The question is at which strain along [0001] under uniaxial stress the mean nearest-neighbour distance of Cr3Fe3Sn2 (P-6m2) reaches 2.485 Å, within 0.001 Å. Calculations with PET-OMat-S in UPET are used to answer it. Runs can be carried out at -2, -1, 0, +1 and +2 %, and at no other setting.

The search begins at 0 %, which yields 2.495 Å. The value so far exceeds the target. To find the direction, a second run is made at -2 %, which gives 2.504 Å. A linear estimate based on the two most recent runs gives about +2.2 %. The nearest setting available is +2 %, and the result there is 2.485 Å. This lies within the tolerance of the target, and the search ends.